**Which of the crystals of space group P3m1 has the desired bulk modulus**

The aim of this search is to find which of 12 crystals of space group P3m1 has a bulk modulus of 204.0 GPa, within 3.0 GPa. The bulk modulus is calculated with RPBE in SIESTA for one candidate at a time.

Earlier calculations provide the mean nearest-neighbour distance of each candidate, and the table below summarises them.

| candidate | mean nearest-neighbour distance (Å) |
|---|---|
| CdHgSeS | 2.655 |
| BeCdSeS | 2.343 |
| B2PN | 1.708 |
| Al2PN | 2.051 |
| MgSnN2 | 2.097 |
| ZnCd2Te2S | 2.706 |
| MgCd3Se2S2 | 2.608 |
| Al3SbAs2 | 2.543 |
| In2AsP | 2.649 |
| AlGaInP3 | 2.432 |
| CdGeN2 | 1.980 |
| MgGeN2 | 1.923 |

The choice was guided by a trend seen in earlier results for crystals of space group P3m1, namely that a larger mean nearest-neighbour distance mostly comes with a lower bulk modulus. Starting with MgCd3Se2S2, the calculated bulk modulus is 47.0 GPa. With the result too low, B2PN is chosen next for its smaller mean nearest-neighbour distance of 1.708 Å. It gives 203.9 GPa. The result agrees with the target of 204.0 GPa within the tolerance, and the search among the crystals ends here.